Picking out one of the crystals that contain titanium with a given formation energy

We have 10 crystals that contain titanium and want the one whose formation energy is -0.39 eV/atom, within 0.02 eV/atom. Each candidate gets its own PET-MAD-S 1.6 calculation in UPET, one after another.

The earlier calculations give us the mean nearest-neighbour distance of every candidate, as the table shows:

<table>
<tr><th>candidate</th><th>mean nearest-neighbour distance (Å)</th></tr>
<tr><td>TiZnBr6 (R-3)</td><td>2.5344</td></tr>
<tr><td>TiCu4GeSe3S3 (Cm)</td><td>2.2920</td></tr>
<tr><td>TiAl2W (P4/mmm)</td><td>2.7733</td></tr>
<tr><td>Ti2NbAl9 (C2/m)</td><td>2.7036</td></tr>
<tr><td>ZrTi2VC4 (C2/m)</td><td>2.1483</td></tr>
<tr><td>Ti2V2Si3Ge (Pm)</td><td>2.4543</td></tr>
<tr><td>Ti6WMoC2N2 (C2)</td><td>2.0467</td></tr>
<tr><td>Ti2Al3C4 (P6_3/mmc)</td><td>2.0424</td></tr>
<tr><td>TiTaSi2 (Immm)</td><td>2.5699</td></tr>
<tr><td>TiNbGeC (R3m)</td><td>2.2975</td></tr>
</table>

We lean on earlier results for crystals that contain titanium here, which show that those with a larger mean nearest-neighbour distance mostly also have a higher formation energy.

The first candidate is TiCu4GeSe3S3, with a formation energy of -0.59 eV/atom. Since that is too low, Ti2V2Si3Ge, with a larger mean nearest-neighbour distance of 2.4543 Å, is next. Result: -0.54 eV/atom. The value is too low. The next choice is therefore TiTaSi2, which has a larger mean nearest-neighbour distance of 2.5699 Å, and its result is -0.38 eV/atom. So the search stops here, since this crystal is the one we were after, found after three runs.